Which of the crystals of space group P3m1 that contain tin had the elastic constant C11 we wanted

Here the task was to find, among 12 crystals of space group P3m1 that contain tin, a crystal with an elastic constant C11 of 89.1 GPa (tolerance 7.0 GPa). We worked through them one by one with PET-OMat-S calculations in UPET 0.3.1.

Here is the volume per atom for each candidate, as known from earlier calculations.

```
candidate      volume per atom (Å³)
Si2SnC5                        11.0
GeSn                           30.2
Co7Pd2Sn3                      14.0
HgSnN2                         17.0
Si5Sn3                         25.6
NiAuSnSb                       20.4
InAgSn                         24.1
Ni2AgAuPd2Sn2                  18.8
Si2SnC3                        12.4
In7Pd2Sn3                      26.3
Si3GeSn2                       25.9
Si12SnC3                       17.1
```

Among crystals of space group P3m1 that contain tin, earlier results showed a larger volume per atom mostly going with a lower elastic constant C11, and that guided which candidate we picked.

We picked In7Pd2Sn3 to start with, and it came out at 58.8 GPa. To bring the value up, the next pick had a smaller volume per atom. It was Si5Sn3, whose volume per atom was 25.6 Å³, and the result was 91.5 GPa. So Si5Sn3 met the target, at 91.5 GPa.